The question is which biaxial strain in the (0001) plane gives Si9Ge (R3m) an in-plane stress of 2.5 GPa, within 0.5 GPa. It was answered by calculations with SevenNet-0 in SevenNet. Bear in mind that we can only look at -3, -1.5, +1.5 and +3 %, since those are the settings for which runs can be done here.

Starting from -1.5 %, the first result is -2.8 GPa.

The value so far is too low. Since more stretching needs more tensile stress, the next setting to try is +1.5 %, which gives 2.5 GPa.

This is within the tolerance of the target, so the search stops here after two runs.